# LaB6 (Pm-3m): choosing the shear strain between [110] and [001] to obtain a given mean nearest-neighbour distance

For LaB6 (Pm-3m), the aim is a mean nearest-neighbour distance of 1.8489 Å, within 0.0005 Å, and the quantity to be varied is the shear strain between [110] and [001]. The calculations were carried out at the PBE level in VASP 6.6.1. Calculations are, however, available only at 0, +1.5, +3 and +4.5 %, so the answer must be drawn from these settings alone.

The calculation at +3 % returns 1.8520 Å. To learn how the value responds, a second calculation is carried out at 0 %, the first having come out too high. It yields 1.8585 Å. A linear estimate from the last two points places the target near +4.4 %, so the next run is at +4.5 %, the closest setting available. It gives 1.8492 Å. With the target met to within the tolerance, nothing further is required.